For Cd2HgSeS2 (P3m1), the biaxial strain in the (0001) plane is sought that gives a volume per atom of 25.786 Å³ to within 0.030 Å³. Each setting is evaluated with PET-OMAD-S in UPET. Because the runs were restricted to -0.8, 0, +0.8 and +1.6 %, intermediate settings are not considered here.

For the first run, at 0 %, the value obtained is 26.026 Å³.

It is known that stretching a crystal usually gives it more volume. With the current value too high, the search therefore continues at -0.8 %, where the result is 25.798 Å³.

The result is close enough to the target value of 25.786 Å³, so the search ends after two runs.